# Crystals of three elements: screening for a given onset of strong absorption

Goal: find which of 11 crystals of three elements comes to an onset of strong absorption of 1.5 eV, within 0.2 eV. I ran HSE06 in VASP, one candidate after another.

The band gap of each candidate is already known from earlier calculations, and I list it in the table below.

| candidate | band gap (eV) |
|---|---|
| Mg4SeO3 (Pm-3m) | 4.674 |
| Sc2Ge2O7 (C2/m) | 6.377 |
| AgNbO3 (P4mm) | 2.831 |
| Ge3PbTe4 (R3m) | 0.867 |
| LaInO3 (cubic perovskite) | 3.245 |
| AlAgSe2 (I-42d) | 2.324 |
| ZnSnP2 (I-42d) | 1.713 |
| SrSnO3 (I4/mcm) | 3.499 |
| Sc3GaN4 (P-43m) | 3.294 |
| Li3TaO4 (I-43m) | 6.077 |
| Mg5HgO6 (P-6m2) | 1.103 |

Earlier results for crystals of three elements show that those with a larger band gap mostly have a higher onset of strong absorption. I used this to guide the choice. First candidate: AlAgSe2, with 3.9 eV. Since the result is above the target, I picked Ge3PbTe4, with a smaller band gap of 0.867 eV. Its result is 1.4 eV. That matches the target of 1.5 eV within the tolerance, so this crystal is the one, found after two runs.